## Screening crystals of space group I4_1/amd by minimum direct gap

The search covers 11 crystals of space group I4_1/amd. The goal is a minimum direct gap of 0.597 eV, within 0.100 eV. Each candidate is calculated in turn with PBEsol in FLEUR MaX-R8.1. Before these calculations, all crystal structures had been relaxed with r2SCAN. The mean atomic mass of each candidate is already known:

```
candidate  mean atomic mass (u)
LiAlO2                     16.5
LiScO2                     21.0
SnO2                       50.2
LiInO2                     38.4
LiGaO2                     27.2
ZrO2                       41.1
LuInN2                     79.5
HfZnN2                     68.0
LiInS2                     46.5
AuCl                      116.2
MgHfN2                     57.7
```

Among crystals of space group I4_1/amd, those with a higher mean atomic mass mostly have a smaller minimum direct gap. Earlier results show this. The search uses it. LiInS2 goes first and gives 1.542 eV. Since this exceeds the target, the search moves to a higher mean atomic mass. MgHfN2 has 57.7 u and gives 0.644 eV. This crystal is the one sought. No further candidates need checking.